My aim was to find a crystal among 9 crystals that contain aluminium with a minimum direct gap of 0.9 eV, allowing a deviation of 0.1 eV. Each candidate was calculated separately with LAK in VASP 6.6.1. The crystal structures used here had already been relaxed with PBEsol.

For every candidate the mean atomic mass was known beforehand, as shown in the table.

```
candidate     structure  mean atomic mass (u)
TaAlO4           I4_1md                 45.32
Al2In4Sb3As3       P3m1                 91.94
Al3GaO6              R3                 24.67
Sc2AlN3            Imm2                 26.49
AlGaIn2Sb4          R3m                101.67
Al4Bi2O9           Pbam                 44.66
AlGa2InS6            Cm                 47.36
YAl2N3           Cmc2_1                 30.82
Al4Ga3InN8           Pm                 34.00
```

My choice was guided by a trend in earlier results for crystals that contain aluminium: those with a higher mean atomic mass mostly have a smaller minimum direct gap. For YAl2N3, the first candidate, I got a minimum direct gap of 3.2 eV. The value was too high. I therefore picked Al2In4Sb3As3, with a higher mean atomic mass of 91.94 u, and got 0.2 eV. Since the result was below the target, I moved to a lower mean atomic mass and tried AlGa2InS6 (47.36 u), which gave 2.1 eV. In the end, the search gave no crystal in the range I needed. My results and the search rule placed the wanted mean atomic mass between 47.36 u and 91.94 u, and none of the candidates still open to me has a value there. The nearest result I obtained belongs to Al2In4Sb3As3, with 0.2 eV.